**Target volume per atom for ZnO2 (Pa-3): search over biaxial strain in the (001) plane**

For ZnO2 (Pa-3), the biaxial strain in the (001) plane giving a volume per atom of 9.215 Å³ within 0.020 Å³ is located by calculations with r2SCAN in the unnamed code. Runs can be performed at -4.5, -3, -1.5 and 0 %, and at no other setting.

The first run, at -1.5 %, gives 9.488 Å³. It is known that stretching a crystal usually gives it more volume. As the value was too high, the search moved to -3 %, and the result was 9.342 Å³.

A linear estimate based on the last two runs points to about -4.3 %, and the nearest available setting, -4.5 %, yields 9.206 Å³. The deviation from the target is within the tolerance. The search therefore ends.